## Identifying, among films that contain barium, a crystal with a specified band gap

Which of 16 films that contain barium has a band gap of 4.56 eV, to within 0.10 eV? To answer this, the band gap is calculated with PBEsol in Quantum ESPRESSO 7.5 for one candidate at a time.

Earlier calculations provide the mean nearest-neighbour distance for every candidate, as given in the following table.

| candidate | crystal structure | film | mean nearest-neighbour distance (Å) |
|---|---|---|---|
| BaS(110) | rock salt | 20.2 Å | 3.096 |
| BaWO4(001) | I4_1/a | 9.4 Å | 1.935 |
| BaIn4(100) | I4/mmm | 4.9 Å | 3.108 |
| BaRu2As2(101) | I4/mmm | 11.8 Å | 2.592 |
| BaSrRuO4(100) | I4mm | 9.7 Å | 2.150 |
| Ba2SO(11-20) | R-3m | 4.1 Å | 2.553 |
| Ba2Sr2P2O(100) | I4/mmm | 4.8 Å | 2.749 |
| BaCoNiAs2(100) | I-4m2 | 5.9 Å | 2.447 |
| Ba2LaNbO6(010) | C2/m | 6.1 Å | 2.131 |
| BaHfN2(11-20) | R3m | 9.1 Å | 2.128 |
| BaSrPI(11-20) | R3m | 4.6 Å | 2.962 |
| BaSrZr2O6(100) | I-42m | 8.7 Å | 2.130 |
| BaCa(110) | CsCl type | 9.8 Å | 3.918 |
| BaPbO3(100) | I4/mcm | 12.0 Å | 2.229 |
| Ba2AgSb(110) | Heusler | 5.8 Å | 3.354 |
| Ba2TlPCl2(11-20) | P-6m2 | 6.6 Å | 2.966 |

For films that contain barium, earlier results suggest that a larger mean nearest-neighbour distance usually accompanies a smaller band gap, and the candidates are chosen with this in mind.

Ba2AgSb(110) is calculated first and gives 0.00 eV. Since the value falls short of the target, the next candidate should have a smaller mean nearest-neighbour distance. The choice falls on BaWO4(001) (1.935 Å), which gives 4.59 eV. Accordingly, this is the crystal that was looked for, and no further candidates need be examined.